Search over share of I replaced by Br for a wanted density of NaI (rock salt)

The question was at which share of I replaced by Br the density of NaI (rock salt) reaches 3.45 g/cm³, within 0.03 g/cm³. It was answered by calculations with PET-OMAD-S in UPET 0.3.1. Calculations are restricted to the settings 0, 25, 50, 75 and 100 %, and no others can be run.

A first run was made at 0 % and gave 3.78 g/cm³. Since the first run already used an extreme setting and its value came out too high, the search could only continue in one direction. The next run was made at 50 %, which gave 3.53 g/cm³. A linear estimate from the last two runs puts the target at about 66 %, so the nearest setting available, 75 %, was used next. It gave 3.40 g/cm³. The target of 3.45 g/cm³ could not be met within the tolerance. It falls between the results for 50 % and 75 %, two neighbouring settings, and of these 75 % is closer, with 3.40 g/cm³. Interpolating linearly between the two results places the target at about 65 %.